**Tuning the transverse strain of Li2ScTaS4 (P2/m) by strain along [010] under uniaxial stress**

The strain along [010] under uniaxial stress is varied until the calculated transverse strain of Li2ScTaS4 (P2/m) comes within 0.070 % of 0.322 %. All runs use PET-MAD-S 1.6 in UPET 0.3.1. The setting can take only the values -3, -1.5, +1.5 and +3 %, and no others are available for calculation.

Starting at -3 %, the calculation gives 0.725 %.

At this stage the result was too high. It is known that a crystal that is stretched in one direction usually shrinks across it. Accordingly, the search moved to +1.5 %, where the calculated value was -0.348 %.

Drawing a straight line through the two latest results gives about -1.3 % for the target. The run is made at -1.5 %, the nearest available setting, and yields 0.369 %.

This result lies within the tolerance, and the search ended.